The aim was to find the pressure for which the density of B2PN (Cmm2) equals 2.55 g/cm³ within 0.02 g/cm³. All runs used PBE+D3(BJ) in VASP. Calculations are available only at the following settings: 0, 1.5, 3, 4.5 and 6 GPa.

We began at 4.5 GPa, which yields 2.47 g/cm³.

It is known that pressure raises the density. As the value so far was too low, the search moved to 6 GPa, where the result was 2.54 g/cm³. This lies within the tolerance of the target value, and the search therefore stops here.